Target: a transverse strain of 0.26 % for TiSnTe4 (P2/m), give or take 0.05 %. The setting to find is the strain along [010] under uniaxial stress. Calculations are done with PBE+D3(BJ) in VASP 6.6.1. The available settings are -2, -1, +1 and +2 %. There are no runs at any other setting.

First run, at +2 %: -0.52 %.

Current value: too low. The physics says that a crystal that is stretched in one direction usually shrinks across it, so the next setting is +1 %, and it yields -0.26 %.

On a straight line through the last two results, the target sits at about -1.0 %. At -1 %, the nearest setting, we get 0.23 %.

At -1 % the result is 0.23 %, within the tolerance. Done after three runs.

The table lists every run described above, in the order in which they were made.

| strain (%) | transverse strain (%) |
|---|---|
| 2 | -0.52 |
| 1 | -0.26 |
| -1 | 0.23 |